# Selecting single layers by work function

Which of 13 single layers has a work function of 6.2 eV, within 0.1 eV? The work function is calculated with PBEsol in GPAW 26.7.0, one candidate at a time. The following values of mean nearest-neighbour distance come from earlier calculations on the candidates.

| candidate | mean nearest-neighbour distance (Å) |
|---|---|
| SbTe2 | 2.97 |
| Ti3Se2S4 | 2.42 |
| Ti2Sn2Se7S | 2.53 |
| NbW3O8 | 2.02 |
| Zr2TiMoSe8 | 2.57 |
| ReMoTe4 | 2.68 |
| TiMoTe2Se2 | 2.58 |
| AuF2 | 2.09 |
| TaTeSe | 2.64 |
| MgB12 | 1.73 |
| TiSe2 | 2.53 |
| VCrCl6 | 2.33 |
| V3Se4S2 | 2.38 |

In earlier results for single layers, those whose mean nearest-neighbour distance is larger mostly have a smaller work function. The selection follows this rule, restricted to single layers.

The first candidate is TiMoTe2Se2, with a work function of 4.7 eV. This is too low, so a crystal with a smaller mean nearest-neighbour distance is next: NbW3O8, with 2.02 Å. It gives 7.0 eV. Above target, so a larger mean nearest-neighbour distance is needed. V3Se4S2, at 2.38 Å, gives 5.1 eV. The last two results, joined by a straight line, point to a mean nearest-neighbour distance of about 2.17 Å. Of the remaining crystals, AuF2 (2.09 Å) is nearest, with 6.2 eV. The value lies within the tolerance, so this crystal is the answer to the search.